# How the biaxial strain in the (0001) plane changes the mean nearest-neighbour distance of Si3Sn (P3m1)

The target is a mean nearest-neighbour distance of 2.440 Å for Si3Sn (P3m1). A deviation of up to 0.002 Å is acceptable. We change the biaxial strain in the (0001) plane and calculate with r2SCAN in VASP. Keep in mind that only a few settings are available. They are -1.6, -0.8, 0, +0.8 and +1.6 %.

We begin at 0 %. The first run gives 2.423 Å. The current value is too low. Here the physics helps, since stretching a crystal usually moves its atoms apart. The next setting is therefore +1.6 %. It gives 2.439 Å. This is within the tolerance. So the search stops here.